# Search for the strain along [0001] under uniaxial stress that gives Cd4TeSe3 (P3m1) the wanted mean nearest-neighbour distance

Calculations with r2SCAN (unnamed code) were used to establish which strain along [0001] under uniaxial stress brings the mean nearest-neighbour distance of Cd4TeSe3 (P3m1) to 2.664 Å, with a tolerance of 0.002 Å. At -3, -1.5, 0, +1.5 and +3 %, and at no other setting, runs could be performed.

The first run, at 0 %, gives 2.678 Å. The value obtained so far is too high. Since stretching a crystal usually moves its atoms apart, the next run uses −1.5 %, which gives 2.670 Å. Joining the last two runs by a straight line gives an estimate of about −2.6 %, and the closest setting that can be used, −3 %, gives 2.664 Å. Since this is within the tolerance, no further runs are needed, and the search is complete after three runs.